At which biaxial strain in the (001) plane does the mean nearest-neighbour distance of ZrTa6C7 (C2/m) reach 2.234 Å, to within 0.001 Å? Calculations with PBEsol in VASP are used to find out. A run may be requested at 0, +1, +2 and +3 %, but not at any other setting.

Starting at 0 %, we obtain 2.217 Å.

As things stand the result is too low. We know that stretching a crystal usually moves its atoms apart, and this points towards +1 %. That setting gives 2.226 Å.

From the last two runs, a linear estimate places the target near +1.9 %. The run at +2 %, the nearest available, yields 2.235 Å.

This is within the tolerance of the target, and the search is complete.